Among 10 films that contain zinc, one with a surface energy of 0.32 J/m² is wanted, to within 0.07 J/m². The surface energy is obtained for each candidate in turn with CHGNet 0.3.0, using the chgnet package.

The following table lists the mean nearest-neighbour distance of the candidates, drawn from calculations carried out earlier.

```
candidate	crystal structure	film	mean nearest-neighbour distance (Å)
MgZn3O4(010)	Amm2	11.9 Å	1.93
MgZn2Te2Se(010)	Imm2	8.6 Å	2.56
Ca2Zn2SeS3(11-20)	P3m1	4.2 Å	2.43
ZnTe(110)	zinc blende	6.6 Å	2.62
Mg2ZnO3(10-10)	P-3m1	5.2 Å	1.97
Mg2Zn2CdTe5(010)	Imm2	8.9 Å	2.69
Zn3SeS2(010)	Imm2	17.3 Å	2.35
Zn4CdSe5(100)	I-4m2	6.1 Å	2.46
La2ZnNiO6(11-20)	R-3	11.0 Å	2.01
MgZn2CdO4(010)	Amm2	11.8 Å	1.97
```

Among films that contain zinc, a larger mean nearest-neighbour distance has mostly gone with a lower surface energy in earlier results, and the choice of candidates is guided by this. First, Zn4CdSe5(100) is calculated, giving a surface energy of 0.23 J/m². Since the result falls short of the target, Ca2Zn2SeS3(11-20) is chosen next for its smaller mean nearest-neighbour distance of 2.43 Å. Its value is 0.16 J/m². The result for Ca2Zn2SeS3(11-20) moved away from the target, against the rule of thumb, so mean nearest-neighbour distance is not all that counts. The search continues. Since the result falls short of the target, Zn3SeS2(010) is chosen next for its smaller mean nearest-neighbour distance of 2.35 Å. Its value is 0.35 J/m². The crystal sought has therefore been found, after three runs.